## Selecting from crystals that contain indium by band gap

We calculate the band gap of 10 crystals that contain indium one after another, with optB88-vdW in SIESTA 5.4.2, until one lands within 0.1 eV of 0.4 eV. Earlier calculations supply the formation energies listed here for all candidates.

```
candidate          formation energy (eV/atom)
AlIn2AsP2 (P3m1)                        -0.35
AlGaInSb3 (P3m1)                        -0.15
LiInH2F2 (R3m)                          -1.37
Al2InN3 (P-3m1)                         -0.94
In4SbP3 (P3m1)                          -0.15
ScAl2InN4 (Cmmm)                        -1.22
Sc5InSbN5 (P3m1)                        -1.56
InCu7O4 (C2/m)                          -0.52
AlIn5As4P2 (Pmm2)                       -0.29
AlGaIn4P6 (P3m1)                        -0.31
```

Among crystals that contain indium, earlier results show that a higher formation energy mostly goes with a smaller band gap. This guides the choice.

The candidate AlGaInSb3 goes first and gives 0.0 eV.

The value is too low. Next comes AlIn2AsP2, with a lower formation energy of -0.35 eV/atom, and it gives 0.4 eV.

This is the crystal sought. The search takes two runs in all.